# Matching a required mean nearest-neighbour distance within a set of crystals of space group P-43m

Among 12 crystals of space group P-43m, a crystal with a mean nearest-neighbour distance of 2.7299 Å, within 0.0300 Å, was sought. Candidates were calculated one after another using PBE+D3(BJ) in GPAW 26.7.0.

For each candidate, the mean atomic mass was known beforehand:

| candidate | mean atomic mass (u) |
|---|---|
| ZnCd3O4 | 58.3 |
| ZnCd3S4 | 66.4 |
| B4Sb3P | 54.9 |
| Ga4As3P | 66.8 |
| AlGa3P4 | 45.0 |
| GaIn3P4 | 67.3 |
| Al3GaP4 | 34.3 |
| ZnCd3Se4 | 89.8 |
| Na2Cd3Te4 | 99.3 |
| ZnCd3Te4 | 114.1 |
| B4SbP3 | 32.2 |
| Na2Cd3Se4 | 77.7 |

In earlier results for crystals of space group P-43m, a larger mean nearest-neighbour distance was mostly found where the mean atomic mass was higher. This trend guided the search. The first candidate was Ga4As3P, with a mean nearest-neighbour distance of 2.4238 Å. Since the last result fell short of the target, ZnCd3Se4 was tried next, as its mean atomic mass of 89.8 u was higher. It gave 2.5320 Å. The value was too low. The search moved to a higher mean atomic mass with ZnCd3Te4 (114.1 u), which gave 2.7107 Å. With a result within the tolerance around the target of 2.7299 Å, this crystal was taken as the match after three runs.